This memo describes a search among 11 point defects in crystals that contain molybdenum for one with a change in volume per atom of -0.52 %, within 0.09 %. Candidates are calculated one by one with r2SCAN+D3(BJ) in the unnamed plane-wave code.

For each candidate, the distance to the site's neighbours is already known from previous calculations and is listed below.

```
candidate   crystal structure                      defect  mean distance to neighbours (Å)
TaMo3Se2S6                 Pm  Br-doped, cell of 24 atoms                           2.6145
MoS2                 P6_3/mmc   C-doped, cell of 24 atoms                           2.0177
W2Mo2TeS7                P3m1  Cl-doped, cell of 36 atoms                           2.5297
Mo2Te3Se                 P3m1  Bi-doped, cell of 24 atoms                           2.8129
Mo4Te3S5                 P3m1   P-doped, cell of 48 atoms                           2.4327
Mo2SBr2                  Cmcm  Cl-doped, cell of 30 atoms                           2.5306
WMoSeS3                  P3m1  Bi-doped, cell of 24 atoms                           2.6240
MoN                   WC type   B-doped, cell of 36 atoms                           2.1908
WMoSe2S2                 P3m1  Br-doped, cell of 36 atoms                           2.6394
NbWMo2S8                P-6m2  In-doped, cell of 48 atoms                           2.5405
VMo3Te8                    Pm  Br-doped, cell of 24 atoms                           2.5498
```

The selection relies on a trend seen in earlier results for point defects in crystals that contain molybdenum: those with a larger distance to the site's neighbours mostly have a larger change in volume per atom.

For Bi-doped Mo2Te3Se, the first candidate, the calculated change in volume per atom is 1.06 %. To lower the result, the next crystal has a smaller distance to the site's neighbours: Bi-doped WMoSeS3, at 2.6240 Å. Its calculation gives 5.47 %. The value for Bi-doped WMoSeS3 departs from the target in the direction opposite to that expected. Factors other than the distance to the site's neighbours are therefore involved. The search is continued. With the result too high, a candidate with a smaller distance to the site's neighbours is selected, namely C-doped MoS2 at 2.0177 Å. It yields -0.49 %. This crystal matches the target of -0.52 % within the tolerance. The search ends after three runs.